Among 9 crystals of four elements, which one has an effective electron mass equal to 0.10 mₑ, to within 0.02 mₑ? We answer this by calculating the effective electron mass of candidates in turn, using GLLB-SC in GPAW 26.7.0. It should be borne in mind that the atomic positions and cell shapes come from a prior relaxation with PBEsol.

Earlier calculations have provided the minimum direct gap for every candidate. These are collected in the following table.

```
candidate          minimum direct gap (eV)
AlInCdTe4 (I-4)                        2.1
Li8SiGeO8 (Amm2)                       8.0
ZnAlGaO4 (Imma)                        5.6
Ca2Zn2SeS3 (P3m1)                      2.8
Zn3Cd3Te5S (Cm)                        1.3
Sc2GaInO6 (R3)                         6.5
KAlSiO4 (P6_3)                         8.7
BeCd2HgSe4 (Pmm2)                      1.3
Sr2TiSnO6 (I4/m)                       5.3
```

We are guided by earlier results for crystals of four elements: within this group, a larger minimum direct gap mostly goes with a larger effective electron mass. The search opens with Li8SiGeO8, which gives 0.72 mₑ. That is too high, so we turn to a crystal with a smaller minimum direct gap: Zn3Cd3Te5S, whose minimum direct gap is 1.3 eV. It gives 0.11 mₑ. This crystal is therefore the one we wanted, found after two runs.